For CoSi2 (fluorite), the aim was to find the shear strain between [110] and [001] at which the maximum zone-centre phonon frequency without LO shift came to 361.56 cm⁻¹, to within 0.80 cm⁻¹. This was done by calculations with HSE06, using the unnamed plane-wave code. Calculations could be performed at 0, +2.25, +4.5 and +6.75 %, and at these settings alone.

The search began at 0 %, where the value came out at 350.02 cm⁻¹.

The opening run sat at the limit of the available settings and fell short of the target. With every remaining setting lying on one side, +4.5 % followed and gave 361.54 cm⁻¹. It fell within the tolerance, so the search stopped at this point.